Using PBE in Quantum ESPRESSO, we search for the strain along [001] under uniaxial stress at which the volume per atom of SrCaAl2O6 (P4/mmm) equals 11.007 Å³, give or take 0.008 Å³. Calculations are available only at -1.5, -0.75, 0, +0.75 and +1.5 %, so the answer has to be one of these settings.

Starting at 0 %, we find 10.952 Å³. Because stretching a crystal usually gives it more volume and the current value is too low, the search moves to +0.75 %. The result there is 10.992 Å³. We are closer but not there yet. Going further, to +1.5 %, yields 11.032 Å³. No available setting meets the tolerance. The neighbouring settings +0.75 % and +1.5 % bracket 11.007 Å³, yet both miss it. +0.75 % comes closest, with 10.992 Å³, and linear interpolation puts the target at roughly +1.03 %.

The complete sequence of runs is set out in the following table.

| strain (%) | volume per atom (Å³) |
|---|---|
| 0 | 10.952 |
| 0.75 | 10.992 |
| 1.5 | 11.032 |